The aim here is to find which of 10 crystals of four elements has a minimum direct gap of 2.8 eV within 0.1 eV, calculating the minimum direct gap with PBEsol in Quantum ESPRESSO for one candidate at a time.

For each candidate, the formation energy is already known from previous calculations and is shown below.

```
candidate    structure  formation energy (eV/atom)
Na3In2CoO6        C2/m                       −1.55
BaSrZnO3          Imm2                       −2.22
Si2GeSnO8           Pm                       −2.18
Sc2AlGaN4         C2/m                       −1.40
YScInN3           C2/m                       −1.22
AlGaCu2O4         Imm2                       −1.74
Hg3PbTe2Se2         Cm                       −0.14
Sr2HfTiO6         C2/m                       −3.36
MgZnCd3Te5         R3m                       −0.45
YSc4InN6          P2/m                       −1.65
```

The choice of candidates was guided by a trend seen earlier for crystals of four elements: where the formation energy is higher, the minimum direct gap is mostly smaller.

Starting with BaSrZnO3, the calculation yields 1.0 eV. Being too low, the result leads to Sr2HfTiO6, a candidate with a lower formation energy of −3.36 eV/atom. Its calculation gives 2.8 eV. The value is close enough to 2.8 eV to identify this crystal as the one sought, after two runs.